Problem: at which strain along [110] under uniaxial stress does the uniaxial stress of Cu2S (P4_32_12) reach -0.748 GPa, within 0.070 GPa? Calculations with r2SCAN in the unnamed plane-wave code answer this. At settings other than -1, -0.5, +0.5 and +1 %, no runs are possible.

At +1 %, the first run gives 0.761 GPa. The value so far is too high. Since more stretching needs more tensile stress, the next setting is -0.5 %, which gives -0.365 GPa.

By a linear estimate from the last two runs, the target lies near -1.01 %. The closest setting available, -1 %, gives -0.719 GPa. This is within the tolerance, so the search ends here.